Among 10 crystals of space group P-1, which reaches a volume per atom of 25.62 Å³ to within 0.70 Å³? VASP calculations with rev-vdW-DF2, one candidate at a time, will tell. The table gives the known mean atomic mass of every candidate.

```
candidate,mean atomic mass (u)
Sn5PbO8,66
CuPbH12N2O6,18
NiSb2F12,35
Ga2Ge4O11,36
In2Ge4O11,41
CuGeH12N2O6,12
PbSnS2,98
Al2Ge4O11,31
MnSb2F12,35
Bi6Te3Se4S2,134
```

In earlier results for crystals of space group P-1, mean atomic masses and volumes per atom mostly rise together: a higher mean atomic mass, a larger volume per atom. The selection follows this trend. First run: MnSb2F12, giving 13.84 Å³. The value falls short of the target, so the next candidate has a higher mean atomic mass. PbSnS2, at 98 u, gives 25.47 Å³. This crystal is the one sought, and the search ends here.